Finding the thickness of a film with (100) faces at which TaMoSi2Ge2 (C2/m) reaches a given mean nearest-neighbour distance

We seek the thickness of a film with (100) faces at which TaMoSi2Ge2 (C2/m) has a mean nearest-neighbour distance of 2.613 Å, to within 0.003 Å. The mean nearest-neighbour distance is calculated with SevenNet-l3i5 using SevenNet. Consider only 4.1, 8.1, 12.2 and 16.3 Å, since runs at any other setting are not possible here.

We begin at 12.2 Å and obtain 2.665 Å.

The first value lies above the target. A second run at 16.3 Å is needed to find the direction, and it yields 2.666 Å.

The last step went the wrong way. The next run is therefore at 8.1 Å, on the other side, and gives 2.646 Å.

The last step went the right way but not far enough. The next run is at 4.1 Å, further on, and gives 2.611 Å.

This lies within the tolerance, and the search ends.